At what pressure does C (diamond) reach a shear modulus of 550.31 GPa, to within 1.00 GPa? Calculations with PBEsol in VASP can settle this. You can't pick an arbitrary value here. Runs are possible only at 0, 4, 8 and 12 GPa.

Starting at 0 GPa, the run gives 526.01 GPa. The first run already used the setting at the end of the range, and the value came out too low. That leaves only the settings on one side to try, so the next run was 4 GPa. It gave 534.18 GPa. From the last two results, a straight line hits the target at roughly 11.9 GPa. The nearest setting, 12 GPa, gives 549.77 GPa. The result is within the tolerance around the target, which ends the search after three runs.